A search over pressure for a chosen density of AlH3 (R-3c)

To find the pressure at which AlH3 (R-3c) had a density of 1.692 g/cm³, within 0.030 g/cm³, a series of vdW-DF-C09 calculations was run in SIESTA. Only the settings 0, 5, 10, 15 and 20 GPa were available for the runs.

At 0 GPa, the first run gave 1.510 g/cm³. The result up to this point had been too low. As pressure raises the density, 5 GPa lay on the side that should correct this, and it gave 1.686 g/cm³. Since this fell within the tolerance, the search stopped after two runs.